## Crystals that contain germanium screened for a given minimum optical phonon frequency

Calculations with PET-OMat-S in UPET were made, one candidate at a time, to find which of 9 crystals that contain germanium had a minimum optical phonon frequency of 60.55 cm⁻¹ within 3.00 cm⁻¹.

Each candidate's bulk modulus, known from previous calculations, is shown in the table below.

```
candidate      structure  bulk modulus (GPa)
GePb3C2               Pm                56.6
Ni3Pt2Si3Ge2        P3m1               112.8
Co3RuSi3Ge            R3               196.3
Nb4GeC3         P6_3/mmc               233.6
Ni4SiGe3          P2_1/m               139.2
Ni2PdRuSi2Ge2         Pm               152.4
Co2NiPtGe8          C2/m               118.8
PdPtSiGe          P2_1/m               138.6
Si3Ge8C               Pm                72.3
```

Among crystals that contain germanium, earlier results had shown that the minimum optical phonon frequency was mostly higher where the bulk modulus was higher. The candidates were picked with this in mind.

For Si3Ge8C, the first candidate, the minimum optical phonon frequency came out as 52.99 cm⁻¹.

The value was below the target. A higher bulk modulus was needed, and Ni3Pt2Si3Ge2, at 112.8 GPa, gave 38.89 cm⁻¹.

With Ni3Pt2Si3Ge2, the result moved away from the target despite its bulk modulus. The rule of thumb did not hold here, and the search went on. Being too low, the result pointed to a higher bulk modulus. Ni2PdRuSi2Ge2 (152.4 GPa) was calculated next and gave 106.09 cm⁻¹.

A straight line through the last two results put the target at a bulk modulus of about 125.6 GPa. Of the candidates left, Co2NiPtGe8 came nearest, at 118.8 GPa, and gave 61.39 cm⁻¹.

The crystal sought had been found, after four runs.